The task is to find a crystal with a minimum direct gap of 3.46 eV, within 0.20 eV, among 13 crystals that contain magnesium. The minimum direct gap of each candidate is computed separately with G0W0@PBE in VASP. The crystal structures were relaxed beforehand with PBE.

Known values of the mean atomic mass for the candidates are as follows.

```
candidate     structure  mean atomic mass (u)
CsMgCl3        P6_3/mmc                  52.7
RbMgScN2          P-4m2                  36.5
Mg3ZnO4            C2/m                  25.3
MgCd3O4            P3m1                  53.2
Mg2TaAlO6        P4/mmm                  35.3
Mg2ZrTiS6            R3                  38.0
Mg2ZnO3           P-3m1                  27.0
BaMgS2             R-3m                  56.4
MgHfO3              R3m                  50.2
MgZn2Te2Se         P3m1                  81.5
MgO         zinc blende                  20.2
MgTe           wurtzite                  76.0
MgScGaO4            R3m                  29.0
```

In earlier results for crystals that contain magnesium, crystals with a higher mean atomic mass mostly have a smaller minimum direct gap. This rule, which applies to crystals that contain magnesium, directs the search.

1. Start with Mg3ZnO4. The result is 5.54 eV.
2. The value exceeds the target, so the choice moves to a higher mean atomic mass. MgHfO3 (50.2 u) gives 4.03 eV.
3. From the last two results, a linear estimate gives a mean atomic mass of roughly 59.6 u. Among the candidates left, BaMgS2 is nearest with 56.4 u. The result is 3.75 eV.
4. This result is too high. A crystal with a higher mean atomic mass is tried next. That is MgTe, with a mean atomic mass of 76.0 u. It gives 3.56 eV.

Since this agrees with the target 3.46 eV, the crystal sought has been found.